The task is to find the thickness of a film with (11-20) faces at which TaNbP2 (P-6m2) has a surface energy of 2.741 J/m², within 0.006 J/m². Calculations with PBEsol, run in VASP 6.6.1, provide the answer. The available runs cover 4.9, 6.6, 8.2 and 9.9 Å and nothing in between.

The search opens at 8.2 Å, where the result is 2.717 J/m².

That is too low, and a single run does not show which way to go, so a second run follows at 9.9 Å. It gives 2.739 J/m².

This result falls inside the tolerance, and the search stops here.